The share of Si replaced by Sn at which the distance to the site's neighbours of NiSi (P2_13) reaches 2.3875 Å within 0.0090 Å is sought. It is determined by r2SCAN+rVV10 calculations with the unnamed code. The settings available for runs are limited to 0, 6.25, 12.5 and 25 %.

The calculation at 6.25 % yields 2.5431 Å. The value is too high. To find which way to go, a run at 12.5 % is made, giving 2.5557 Å.

This moved away from the target, so the next run is made at 0 % on the other side, yielding 2.3867 Å. This result lies within the tolerance of the target value, so no further runs were made.